Which of 11 crystals of three elements has a bulk modulus of 43.11 GPa within 6.00 GPa? Candidates calculated in turn with PBEsol using the unnamed code. Candidates with their volume per atom, as calculated before:

| candidate | volume per atom (Å³) |
|---|---|
| TaSbO5 (Cmmm) | 18.52 |
| Sn5PbTe6 (C2/m) | 31.44 |
| Si2SnN4 (Pm) | 12.02 |
| Al4Ni3Ag (Cmmm) | 12.72 |
| HfGeO4 (F-43m) | 25.26 |
| V2NiS4 (C2/m) | 14.04 |
| WMoC (I4_1md) | 12.13 |
| PdPt3Se8 (R-3) | 19.24 |
| HfPtSi (Pnma) | 15.78 |
| AlInP2 (P-4m2) | 22.74 |
| W2SO5 (P4mm) | 17.78 |

For crystals of three elements, earlier results give a trend: where the volume per atom is larger, the bulk modulus is mostly lower. The choice of candidates follows this.

Began with Si2SnN4, which gives 145.49 GPa.

Above target, so larger volume per atom next: TaSbO5, volume per atom 18.52 Å³, gives 137.42 GPa.

Too high, so the search moves to a larger volume per atom. HfGeO4, with 25.26 Å³, gives 99.07 GPa.

Above target. The next candidate, Sn5PbTe6, has a larger volume per atom of 31.44 Å³ and returns 46.59 GPa.

This is the crystal sought. Search closed.